# Pressure as a control on the lattice parameter c of CoNi3Si4 (Pm)

The task: find the pressure at which CoNi3Si4 (Pm) has a lattice parameter c of 5.691 Å, within 0.003 Å. We calculate with PBE in VASP. We restrict the search to 0, 4, 8 and 12 GPa, since these are the only settings at which a run is possible.

A first calculation at 0 GPa gives 5.729 Å.

The last value is too high, and pressure usually shortens the lattice parameters. So we step to 4 GPa, where the calculation returns 5.704 Å.

The direction is right and the step too short, so we continue to 8 GPa and obtain 5.691 Å.

We are now within the tolerance, so no further run is needed. The search takes three runs in total.